# Finding the biaxial strain in the (001) plane that gives W2Mo2SeS7 (Pm) the wanted volume per atom

For W2Mo2SeS7 (Pm), the volume per atom should come to 17.467 Å³, within 0.020 Å³, and the task is to find the biaxial strain in the (001) plane that does this. Calculations are made with PBE+D3(BJ) in GPAW. The setup allows runs at -1.5, -1, -0.5 and 0 %, with no settings in between or beyond these.

Starting at −1 %, the calculation gives 17.333 Å³. The value so far is too low. Since stretching a crystal usually gives it more volume, the next run moves to −0.5 %, which gives 17.461 Å³. This lies within the tolerance of the target, so the search ends here.